## Reaching a target minimum direct gap in KLaHf2O6 (Amm2) by adjusting the pressure

Using PBE0@PBE in GPAW, we look for the pressure that brings the minimum direct gap of KLaHf2O6 (Amm2) to 6.375 eV, with a tolerance of 0.010 eV. The crystal structures had been relaxed beforehand with PBEsol. The available settings are limited to 0, 2, 4 and 8 GPa.

Starting at 0 GPa, the result is 6.444 eV.

The first run already used a setting at one end of the range, and its result came out too high. That leaves only the settings on one side, so the next run uses 2 GPa, which gives 6.370 eV.

This lies within the tolerance around the target of 6.375 eV, and the search stops after two runs.